The question is which of 11 crystals of space group Pmm2 that contain platinum has a degree of spin polarisation near the Fermi level of 48.7 %, within 2.0 %. The degree of spin polarisation near the Fermi level is calculated for one candidate at a time with PBEsol in VASP 6.6.1.

The candidates and their mean nearest-neighbour distances, as obtained in earlier calculations, are as follows:

| candidate | mean nearest-neighbour distance (Å) |
|---|---|
| FeCo2Pt | 2.506 |
| MnFeCo2Pt4 | 2.582 |
| Ni2PdPt | 2.556 |
| MnCoPt6 | 2.689 |
| CoNi2Pt | 2.495 |
| FeNi2Pt | 2.516 |
| Fe2Ni4PdPt | 2.503 |
| Fe2CoNi4Pt | 2.468 |
| Fe2CoPt2Ru3 | 2.580 |
| Fe2Ni3Pt3 | 2.496 |
| Fe2NiPt | 2.564 |

Among crystals of space group Pmm2 that contain platinum, earlier results indicate that a larger mean nearest-neighbour distance usually goes with a lower degree of spin polarisation near the Fermi level. That trend is used to guide the search.

First up is FeNi2Pt, with a result of 58.5 %. That is too high, so the next candidate should have a mean nearest-neighbour distance that is larger: Ni2PdPt, with 2.556 Å. It gives 67.1 %. For Ni2PdPt the value went the wrong way despite the rule of thumb, which shows that the mean nearest-neighbour distance alone does not decide the outcome. Even so, the search goes on. Being too high, this calls for a candidate with a mean nearest-neighbour distance that is larger. MnFeCo2Pt4, at 2.582 Å, gives 7.7 %. Drawing a straight line through the two most recent results suggests a mean nearest-neighbour distance near 2.564 Å, so the next candidate is Fe2NiPt, with 2.564 Å, which yields 49.0 %. That matches the target of 48.7 %, and the search ends after four runs.